Consider ZrAl2O5 (Cmcm). Calculations with r2SCAN in the unnamed plane-wave code are used to find the biaxial strain in the (001) plane at which its density equals 4.08 g/cm³, to within 0.01 g/cm³. The setting cannot be varied freely here, because results can be obtained at 0, +1, +2 and +3 % and at no other values.

Starting at 0 %, we find 4.19 g/cm³. At this stage the value is too high. It is known that stretching a crystal usually lowers its density, and so the setting +1 % should bring the value closer to the target. The run gives 4.16 g/cm³. A straight line through the last two runs reaches the target at about +3.7 %. The nearest available setting is +3 %, and it gives 4.08 g/cm³. This is within the tolerance of the target, so the search ends here.

To close the exercise, the table below summarizes each run in the sequence in which it was made.

| strain (%) | density (g/cm³) |
|---|---|
| 0 | 4.19 |
| 1 | 4.16 |
| 3 | 4.08 |